### Locating a required Young's modulus among crystals that contain sodium

Aim: to find which of 13 crystals that contain sodium has a Young's modulus of 191 GPa, within 7 GPa. The Young's modulus is calculated with SevenNet-0+D3(BJ) in SevenNet, one candidate at a time. The formation energy of each candidate is known from earlier calculations and is listed below.

| candidate | structure | formation energy (eV/atom) |
|---|---|---|
| NaScTi2O6 | Fm-3m | -2.795 |
| NaLi3Ta2Nb2O12 | Cm | -2.464 |
| Na3AlGeSe | Ima2 | -0.510 |
| Cs3Na3Br2O2 | Fmmm | -1.453 |
| KNa4AgSb2 | R-3m | -0.402 |
| Na2AsPH8O10 | Pm | -1.515 |
| NaLiTa2O6 | Pmm2 | -2.705 |
| K3NaSe2O8 | P-3m1 | -1.514 |
| NaTa3O8 | Pmmn | -2.775 |
| NaMgHI2 | P2/m | -1.011 |
| K3NaTe2O8 | P-3m1 | -1.504 |
| NaLi7F8 | Fm-3m | -2.955 |
| NaHf2BiO6 | P4/mmm | -2.694 |

For crystals that contain sodium, previous results show that the Young's modulus is mostly lower where the formation energy is higher. The next candidate is chosen with this in mind.

1. First to be calculated is KNa4AgSb2, with 15 GPa.
2. Since the value lies below the target, NaLi3Ta2Nb2O12 is chosen for its lower formation energy of -2.464 eV/atom. Its result is 44 GPa.
3. This is too low, so a crystal with a lower formation energy is taken next: NaScTi2O6, with -2.795 eV/atom. It gives 247 GPa.
4. Joining the two latest results by a straight line places the target near a formation energy of -2.704 eV/atom. NaLiTa2O6, with -2.705 eV/atom, is the nearest remaining candidate and yields 195 GPa.

That identifies the crystal in question, and the search stops here.